Which of the crystals of three elements has the wanted transverse speed of sound

Let us find, among 12 crystals of three elements, one whose transverse speed of sound is 3.80 km/s within 0.10 km/s. We calculate the candidates one by one with MACE-MPA-0 in MACE. Earlier calculations give the mean nearest-neighbour distance for each candidate, as listed here.

| candidate | structure | mean nearest-neighbour distance (Å) |
|---|---|---|
| YAl4N5 | C2/m | 2.022 |
| RuMo3N4 | P-6m2 | 2.147 |
| Pd4SiGe | C2/m | 2.519 |
| Ti2NbSi6 | C222 | 2.549 |
| Ti2ZnNi | P4/mmm | 2.641 |
| LuAl3O6 | R3 | 1.913 |
| Y2BiSb | P4/mmm | 3.141 |
| W4MoN5 | P-6m2 | 2.167 |
| VSiO4 | I4_1md | 1.799 |
| Lu2Zr2O7 | Fd-3m | 2.143 |
| Co5Si3Ge2 | P2/m | 2.381 |
| Ca3ZnO4 | Pm-3m | 2.362 |

For crystals of three elements, earlier results show the mean nearest-neighbour distance and the transverse speed of sound mostly moving in opposite directions, so a larger mean nearest-neighbour distance suggests a lower transverse speed of sound. That guides our choice. First up is Y2BiSb, with a result of 2.20 km/s. This is too low, so a crystal with a smaller mean nearest-neighbour distance is chosen next: Ti2ZnNi, with a mean nearest-neighbour distance of 2.641 Å. It gives 2.30 km/s. Since the result is too low, W4MoN5 comes next. Its mean nearest-neighbour distance of 2.167 Å is smaller. The calculation gives 3.73 km/s. This crystal meets the target, and we have found it after three runs.